The aim of this experiment is to find the pressure at which SiC (wurtzite) has a density of 3.280 g/cm³, with a tolerance of 0.010 g/cm³. The runs use PET-MAD-S 1.6 in UPET. We can perform runs at 0, 5, 10, 15 and 20 GPa, but at no other settings.

A first calculation at 0 GPa returns 3.210 g/cm³. So far the result is too low. It is known that pressure raises the density. The search therefore continues with 10 GPa, and the calculation returns 3.357 g/cm³. The last two runs, joined by a straight line, point to roughly 4.8 GPa. The closest setting that can be used is 5 GPa, and it yields 3.285 g/cm³. This value satisfies the tolerance, so the protocol stops at this point.